The task is to determine the biaxial strain in the (100) plane at which the volume per atom of HfO2 (Pnma) reaches 9.595 Å³, within 0.010 Å³. This is addressed by calculations with r2SCAN in VASP 6.6.1. Calculations are available only at the following settings: -2.25, -1.5, -0.75 and 0 %.

The starting point is 0 %. The result there is 9.771 Å³. With the result too high, the next setting is chosen on the side indicated by physics: stretching a crystal usually gives it more volume. The run at −1.5 % returns 9.588 Å³. The result agrees with the target of 9.595 Å³ within the tolerance, so no further runs are needed. Interpolated between the runs, the setting for exactly 9.595 Å³ is about −1.443 %.